The question is which biaxial strain in the (100) plane gives In3Au2PdSn6 (Cm) a mean nearest-neighbour distance of 2.803 Å, to within 0.001 Å. I answered it with PBEsol calculations in the unnamed plane-wave code. Runs are only available at -1.5, -0.75, 0, +0.75 and +1.5 %.

Starting at 0 %: 2.801 Å. The value is too low, and since stretching a crystal usually moves its atoms apart, the next run uses +1.5 %. It gives 2.813 Å. The target lies between the results at 0 % and +1.5 %, so next is +0.75 %: 2.807 Å. The target of 2.803 Å lies between the results for 0 % and +0.75 %, which are adjacent settings, yet neither is within the tolerance. 0 % comes closest at 2.801 Å. Linear interpolation puts the crossing near +0.25 %.